In this section, the biaxial strain in the (001) plane was sought at which the volume per atom of CdNi3N (Pm-3m) reached 11.070 Å³ to within 0.020 Å³. The runs were made with AM05 in VASP. Calculations could be performed at 0, +1, +2 and +3 %, and at these settings alone.

The first run, at 0 %, gave 10.949 Å³. The value obtained so far was too low. Since stretching a crystal usually gives it more volume, the next run used +2 %, which gave 11.204 Å³. A straight line through the two most recent runs met the target at roughly +0.9 %. Since +1 % was the nearest available setting, it was taken next. It gave 11.075 Å³. This result met the target of 11.070 Å³ within the tolerance, which ended the search after three runs.